For Co5Mo3 (R32), we look for the share of Co replaced by Ru at which the formation energy comes to 0.308 eV/atom, allowing 0.009 eV/atom either way. We use r2SCAN in GPAW for each calculation. One practical point before we go on: calculations can be done only at 0, 20, 60, 80 and 100 %.

The first run, at 80 %, gives 0.139 eV/atom. That is too low, and one run alone does not tell us which way to go, so we make a second run at 100 %. It gives 0.121 eV/atom. Since the value moved away from the target, the next run is at 20 % instead, on the other side. It gives 0.212 eV/atom. Since the last step helped but fell short, the next run goes further, to 0 %. It gives 0.303 eV/atom. Good, that lies within the tolerance of the target value. The search ends here.